The task is to identify which of 11 crystals of three elements has an electronic permittivity of 3.544, within 0.200. The electronic permittivity is calculated with r2SCAN in the unnamed plane-wave code, one candidate at a time. Values of the band gap from earlier calculations are listed below for all candidates.

| candidate | band gap (eV) |
|---|---|
| SrTiO3 (R3c) | 2.5 |
| Th2TeN2 (I4/mmm) | 2.0 |
| Al3AsP2 (P3m1) | 1.7 |
| Cs3RbH4 (Pm-3m) | 2.2 |
| MgSnO3 (Cmcm) | 2.8 |
| LaCuO2 (P6_3/mmc) | 2.7 |
| SrHfO3 (R-3) | 5.2 |
| In2TeS4 (I4/m) | 1.9 |
| ZnAl2Se4 (I-4) | 2.9 |
| Be2SeS (P-4m2) | 3.0 |
| Ga2CdSe4 (I-4) | 2.0 |

Since earlier results for crystals of three elements show a lower electronic permittivity mostly where the band gap is larger, the candidates are chosen with this in view.

Starting with MgSnO3, one obtains an electronic permittivity of 3.800. This is too high, so a crystal with a larger band gap is taken next. The choice is ZnAl2Se4, with a band gap of 2.9 eV, and it gives 5.639. The result for ZnAl2Se4 moved away from the target, contrary to the rule of thumb. The band gap is evidently not the only factor, and the search continues. As the result exceeds the target, the next candidate should have a larger band gap. Be2SeS, at 3.0 eV, is chosen and yields 5.268. As the result exceeds the target, the next candidate should have a larger band gap. SrHfO3, at 5.2 eV, is chosen and yields 3.628. It is thus the crystal that was sought, and the search ends here.